At which pressure does the Fermi velocity of Ni (I4/mmm) come to 3.131 ×10⁵ m/s, within 0.004 ×10⁵ m/s? The search answers this with AM05 calculations in VASP. Calculations are available only at 0, 2, 4 and 8 GPa.

The search starts at 0 GPa. The result is 3.050 ×10⁵ m/s.

The first run used an extreme setting. Its value was too low. Only settings on one side remain. The next run uses 4 GPa. It gives 3.094 ×10⁵ m/s.

A linear estimate from the last two runs puts the target near 7.4 GPa. The closest setting that can be used is 8 GPa. The run there gives 3.132 ×10⁵ m/s.

The tolerance is met. The search took three runs in total.